For AlFe2Sn (Heusler), we search for the biaxial strain in the (001) plane that gives a strain normal to the plane of −0.8 %, within 0.2 %, using PET-OMat-S as implemented in UPET. We compute this quantity only at -2, -1, +1 and +2 %.

Starting at −1 %, we obtain a value of 0.9 %. The value so far is too high. Since a crystal that is stretched in a plane usually gets thinner across it, the next run uses +2 %, which gives −1.7 %. The straight line through the two most recent points crosses the target at roughly +1.0 %. Running at +1 %, as close as the settings allow, gives −0.9 %. This result lies within the tolerance, and the search ends.

We summarize all of these runs below, in the order in which they were made.

```
strain (%),normal strain (%)
-1,0.9
2,-1.7
1,-0.9
```